# Setting the volume per atom of Ni4SiGe3 (P2_1/m) by adjustment of biaxial strain in the (010) plane

This memo describes a search for the biaxial strain in the (010) plane at which Ni4SiGe3 (P2_1/m) has a volume per atom of 12.55 Å³, with a tolerance of 0.01 Å³. The calculations use LDA in VASP 6.6.1. Calculations are available only at the following settings: -0.8, 0, +0.8 and +1.6 %.

At 0 %, the initial run gives 12.49 Å³. The value so far is too low. Since stretching a crystal usually gives it more volume, the next run uses +1.6 %, which gives 12.58 Å³.

Drawing a straight line through the two most recent results gives an estimate of about +1.07 %. At +0.8 %, the nearest setting available, the value is 12.55 Å³. This is within the tolerance of the target, and the search ends.